We run GPAW 26.7.0 with PBE on Ga3TeSe2 (single layer) and change the share of Se replaced by S until the lattice parameter b lands on 10.343 Å, within 0.020 Å. The settings we can actually compute are 0, 25, 50, 75 and 100 %, and that is the full list.

We start at 25 % and get 10.266 Å. That is too low, and one run doesn't tell us which way to go, so we try 0 % next, which gives 10.353 Å. This one lands close enough to 10.343 Å, inside the tolerance, and the search ends.